## Finding the biaxial strain in the (0001) plane that gives NaMgP (P6_3mc) the wanted maximum zone-centre phonon frequency without LO shift

For NaMgP (P6_3mc), the aim was to find the biaxial strain in the (0001) plane at which the maximum zone-centre phonon frequency without LO shift reaches 340.94 cm⁻¹, to within 2.00 cm⁻¹. The calculations were made with LDA in VASP 6.6.1. As it stands, we can compute results at 0, +0.75, +1.5 and +2.25 % and at no other settings.

At +1.5 %, the first calculation gave 351.95 cm⁻¹. Since the value was too high and the direction was not yet known, I made a second run at +2.25 %, obtaining 340.92 cm⁻¹. As this is within the tolerance, no further runs were needed. The search took two runs in total.